### Finding a crystal with a chosen Young's modulus among crystals that contain germanium

Which of 13 crystals that contain germanium has a Young's modulus of 113 GPa, within 4 GPa? We calculate the Young's modulus for one candidate at a time. Each run uses SevenNet-l3i5 in SevenNet. We start from known values. The table shows the mean nearest-neighbour distance of each candidate, taken from earlier calculations.

```json
[
  {"candidate": "Co3NiSi3Ge (R3)", "mean nearest-neighbour distance (Å)": 2.346},
  {"candidate": "Mg4ZrGeO8 (C2/m)", "mean nearest-neighbour distance (Å)": 1.981},
  {"candidate": "VFeNiGe (F-43m)", "mean nearest-neighbour distance (Å)": 2.492},
  {"candidate": "Ca6SiGeO2 (P4/mmm)", "mean nearest-neighbour distance (Å)": 2.555},
  {"candidate": "Fe3Rh3SiGe2 (P-6)", "mean nearest-neighbour distance (Å)": 2.464},
  {"candidate": "TiNiGe (half-Heusler)", "mean nearest-neighbour distance (Å)": 2.436},
  {"candidate": "HfPd4Ge (P-6m2)", "mean nearest-neighbour distance (Å)": 2.648},
  {"candidate": "Si7Ge (P-43m)", "mean nearest-neighbour distance (Å)": 2.376},
  {"candidate": "MgCdGeSnO6 (R3)", "mean nearest-neighbour distance (Å)": 2.000},
  {"candidate": "Si3Ge3N8 (C2)", "mean nearest-neighbour distance (Å)": 1.773},
  {"candidate": "TiGe2SnO6 (P4/mmm)", "mean nearest-neighbour distance (Å)": 2.115},
  {"candidate": "ZnGe2O5 (Cmcm)", "mean nearest-neighbour distance (Å)": 1.884},
  {"candidate": "Ge2SnN4 (P2_1/m)", "mean nearest-neighbour distance (Å)": 1.883}
]
```

We know something about crystals that contain germanium from earlier results. When their mean nearest-neighbour distance rises, their Young's modulus mostly falls. So a candidate with a larger mean nearest-neighbour distance likely has a lower Young's modulus. First comes Si3Ge3N8. The calculated Young's modulus is 301 GPa. The result is above the target. The next candidate should have a larger mean nearest-neighbour distance. We take HfPd4Ge, whose mean nearest-neighbour distance is 2.648 Å. It gives 37 GPa. The last two results give a linear estimate. The target should lie at a mean nearest-neighbour distance of about 2.396 Å. Among those left, Si7Ge is closest at 2.376 Å. It yields 119 GPa. By a straight line through the last two results, we need a mean nearest-neighbour distance of about 2.396 Å. TiNiGe has 2.436 Å, the nearest value left. Its result is 145 GPa. The value for TiNiGe is further from the target than before. The mean nearest-neighbour distance alone does not decide the outcome. We keep searching. We are above the target. Next is VFeNiGe, with a larger mean nearest-neighbour distance of 2.492 Å. Its result is 107 GPa. Draw a straight line through the last two points. It meets the target at a mean nearest-neighbour distance of about 2.483 Å. We take Fe3Rh3SiGe2, with 2.464 Å, which gives 114 GPa. This is the crystal we were looking for. The search stops here.